**Finding the biaxial strain in the (001) plane that gives BeSe (zinc blende) a desired density**

Calculations with PET-MAD-S 1.6 in UPET are used to determine the biaxial strain in the (001) plane at which BeSe (zinc blende) reaches a density of 4.326 g/cm³, allowing a deviation of 0.006 g/cm³. Calculations are available only at -2.25, -1.5, -0.75 and 0 %, so the answer can be given only in terms of these settings.

At −2.25 %, the initial run produces 4.364 g/cm³. The value obtained so far is too high, and since stretching a crystal usually lowers its density, the next run was placed at −0.75 %, which gave 4.282 g/cm³. A linear estimate from the two latest runs gives about −1.55 % for the target, and the nearest available setting, −1.5 %, produces 4.323 g/cm³. The result is thus within the tolerance, which concludes the search after three runs.

The table below summarises these runs, each listed in its place in the sequence of the work.

| strain (%) | density (g/cm³) |
|---|---|
| −2.25 | 4.364 |
| −0.75 | 4.282 |
| −1.5 | 4.323 |